Problem: find the strain along [100] under uniaxial stress for which the volume per atom of Mg2SeS (P-4m2) equals 24.294 Å³ within a tolerance of 0.010 Å³. Calculations use HSE06 in VASP 6.6.1. Consider only -3, -2, -1 and 0 %, since runs at any other setting are not possible here.

The run at 0 % returns 24.378 Å³. The value so far is too high. Since stretching a crystal usually gives it more volume, the next setting is −1 %. It gives 24.294 Å³. Since this agrees with the target 24.294 Å³ within the tolerance, the search stops here.